A maximum zone-centre phonon frequency without LO shift of 423.30 cm⁻¹, to within 20.00 cm⁻¹, is sought among 10 crystals of four elements. Each candidate in turn is calculated with PET-OMat-S in UPET 0.3.1.

Earlier calculations provide the bulk modulus of every candidate, as listed in the following table.

<table>
<tr><th>candidate</th><th>structure</th><th>bulk modulus (GPa)</th></tr>
<tr><td>HfCo2NiSi4</td><td>Pm</td><td>158.34</td></tr>
<tr><td>Al4InAs2P3</td><td>Cm</td><td>71.04</td></tr>
<tr><td>GaInBN3</td><td>Imm2</td><td>189.93</td></tr>
<tr><td>ZnInAgTe3</td><td>Cm</td><td>37.30</td></tr>
<tr><td>Ti3Mo2C2N3</td><td>R3m</td><td>269.53</td></tr>
<tr><td>Ti3Nb2MoN6</td><td>P4/mmm</td><td>276.59</td></tr>
<tr><td>Fe4Ni2PdPt</td><td>Pmm2</td><td>147.94</td></tr>
<tr><td>AlGa2PN2</td><td>P3m1</td><td>115.42</td></tr>
<tr><td>ZnAl4As4Se</td><td>R3m</td><td>63.55</td></tr>
<tr><td>KMnP2S7</td><td>C2</td><td>13.67</td></tr>
</table>

The choice is guided by earlier results for crystals of four elements: within that group, those with a higher bulk modulus mostly show a higher maximum zone-centre phonon frequency without LO shift. The search starts with ZnAl4As4Se, which gives 379.87 cm⁻¹. Too low, so the search moves to a higher bulk modulus. Al4InAs2P3, at 71.04 GPa, yields 420.54 cm⁻¹. Being within the tolerance, this crystal satisfies the search, and no further candidates are examined.